Candidates from a set of 10 crystals that contain silver are calculated one at a time with PET-OMat-S in UPET, until one shows an elastic constant C11 of 173.24 GPa within 8.00 GPa. The following table gives the mean nearest-neighbour distance of each candidate as obtained in earlier calculations.

| candidate | mean nearest-neighbour distance (Å) |
|---|---|
| Ni2AgRh (P3m1) | 2.535 |
| AlCuAg (P3m1) | 2.619 |
| Li2TlAg (Heusler) | 2.861 |
| InAgAu2Sb (P3m1) | 2.843 |
| Ag4PtIr3 (P-6m2) | 2.759 |
| GaAgTe2 (I-42d) | 2.712 |
| Al4Ni3Ag (P4/mmm) | 2.532 |
| Li4InAgPb2 (R-3m) | 2.883 |
| LiAgSi2B2 (P-3m1) | 2.255 |
| In3Ni6Cu2Ag (P-6m2) | 2.543 |

For crystals that contain silver, earlier results link a larger mean nearest-neighbour distance to a lower elastic constant C11 in most cases, which directs the search.

We start with Li4InAgPb2, whose elastic constant C11 comes out at 63.18 GPa. This is too low, so we turn to a crystal with a smaller mean nearest-neighbour distance: GaAgTe2, with 2.712 Å, gives 54.67 GPa. The calculation for GaAgTe2 runs against the rule of thumb and moves away from the target, so factors besides mean nearest-neighbour distance play a role. We continue. To bring the value up, we select Al4Ni3Ag, whose mean nearest-neighbour distance of 2.532 Å is smaller, and obtain 186.78 GPa. The last two results place the target at a mean nearest-neighbour distance of about 2.550 Å on a straight line. Nearest among the remaining crystals is In3Ni6Cu2Ag (2.543 Å), which gave 172.93 GPa. This crystal meets the requirement, and no further candidates need checking.